## Screening films that contain indium for a chosen value of the band gap

We have 12 films that contain indium and want one with a band gap of 0.94 eV, give or take 0.05 eV. The band gap is obtained from PBE calculations in VASP 6.6.1, for one candidate after another.

Earlier calculations give the following values of mean nearest-neighbour distance for the candidates.

```
candidate           crystal structure                     film  mean nearest-neighbour distance (Å)
ScInN2(11-20)                       –   7 Å, Sc at the surface                               2.0662
K2InTl(110)                     F-43m                   11.6 Å                               3.2161
AlGaInAs3(11-20)                 P3m1                   10.4 Å                               2.5022
Ga4InAs5(100)                    Imm2                    8.3 Å                               2.4914
GaInP2(100)                    Pmn2_1                    6.1 Å                               2.4054
Al2Ga2InSb5(11-20)                R3m                    8.9 Å                               2.7016
InBi(100)                      P4/nmm                    7.4 Å                               3.2525
Ga3InN4(10-10)                      –  11 Å, In at the surface                               1.9638
In2AsN(110)                         –    9 Å, N at the surface                               2.3240
InAs(110)                 zinc blende                    6.6 Å                               2.6698
Al2InSb2As(010)                    Cm                    8.7 Å                               2.5797
In2Cd3Ag3(111)                      –  10 Å, Cd at the surface                               2.9861
```

For films that contain indium, previous results suggest that the band gap is mostly smaller where the mean nearest-neighbour distance is larger. The choice is guided by this.

The first candidate is Ga4InAs5(100), with a band gap of 1.04 eV.

The value exceeds the target, so we turn to a crystal with a larger mean nearest-neighbour distance. For Al2InSb2As(010), at 2.5797 Å, the result is 0.93 eV.

So this crystal is the answer, matching 0.94 eV closely enough.